# Matching a target ionisation energy among films with (110) faces

Target: an ionisation energy of 7.54 eV, within 0.20 eV. Candidates: 12 films with (110) faces. Method: LDA in SIESTA, one calculation per candidate. Before these calculations, the crystal structures were relaxed with PBE. The table below shows each candidate's band gap, as found in earlier calculations.

```
candidate        crystal structure              film  band gap (eV)
GaN(110)               zinc blende             6.4 Å          1.551
TaAlO4(110)                   C2/m             7.2 Å          3.834
Sc4AlN5(110)                I4/mmm             8.9 Å          0.328
HfSiO4(110)               I4_1/amd             9.4 Å          4.189
YScN2(110)                  P4/mmm             4.7 Å          0.283
ZrHfO4(110)                 I4_1/a             7.2 Å          3.490
Pb6Te2SeS3(110)               P2/m             7.6 Å          0.667
In2Ge2O7(110)                 C2/m             5.3 Å          1.320
GeSe2(110)                   I-42d            10.7 Å          1.337
MgHf2IN3(110)               P4/mmm             6.7 Å          0.243
GeSn(110)              zinc blende  11.0 Å, H-capped          0.245
AlAs(110)              zinc blende             6.1 Å          0.295
```

In earlier results for films with (110) faces, a higher ionisation energy mostly came with a larger band gap, so the band gap serves as a guide.

We start with HfSiO4(110). Its ionisation energy comes out at 8.13 eV. Too high, so the next pick has a smaller band gap. That is ZrHfO4(110), at 3.490 eV, and it comes out at 6.24 eV. A linear estimate from the last two results points to a band gap of about 3.971 eV. The closest remaining candidate is TaAlO4(110) (3.834 eV), which gives 7.50 eV. This crystal fits the target, and the search ends here.